The target was a mean nearest-neighbour distance of 2.555 Å for ZnCu2SiTe4 (I-42m), with a tolerance of 0.001 Å, and the setting to find was the strain along [110] under uniaxial stress. All runs used PBEsol in VASP. The calculations could only be run at -3, -1.5, 0, +1.5 and +3 %.

I started at +1.5 %, which gave 2.552 Å.

The result so far was too low, and stretching a crystal usually moves its atoms apart. That pointed to +3 % as the next setting, which gave 2.555 Å.

With that run inside the tolerance, the search was complete after two runs.